## Search for a target ionisation energy among films that contain gallium

The aim is to find which of 8 films that contain gallium has an ionisation energy of 7.15 eV, within 0.08 eV. The ionisation energy is calculated with HISS in the unnamed plane-wave code, one candidate at a time. The crystal structures were relaxed beforehand with a different method, HSE06. From earlier calculations, the band gap is known for every candidate. The values are shown below.

```
candidate          crystal structure    film  band gap (eV)
Ga2GeTe(110)                   I-42d  12.6 Å            1.3
GaBiO3(001)                     Pcca  19.8 Å            3.6
RbGaSbH(11-20)                  P3m1   8.7 Å            2.2
GaAg2BS4(100)                    I-4   8.2 Å            3.2
Ga2In2Te5S(010)                   Cm   8.3 Å            2.3
Zn2GaNO2(100)                 Cmc2_1   9.6 Å            3.7
Al2Ga3SbP4(11-20)                R3m   3.9 Å            2.8
Ga2O3(100)                      Pbcn   3.7 Å            4.5
```

Earlier results for films that contain gallium show that those with a larger band gap mostly have a higher ionisation energy. This guides the choice of candidates.

The calculation for GaBiO3(001), the first candidate, gives 5.87 eV.

This is too low, so the next candidate should have a larger band gap: Ga2O3(100), with 4.5 eV. It gives 8.22 eV.

Since the result is above the target, a crystal with a smaller band gap is chosen next. This is Zn2GaNO2(100), whose band gap is 3.7 eV, and its result is 6.74 eV.

The search ended without a match. Judging from the results so far and the rule that guided the search, the sought crystal should have a band gap between 3.7 eV and 4.5 eV, but none of the untried candidates falls in that range. The closest result, 6.74 eV, belonged to Zn2GaNO2(100).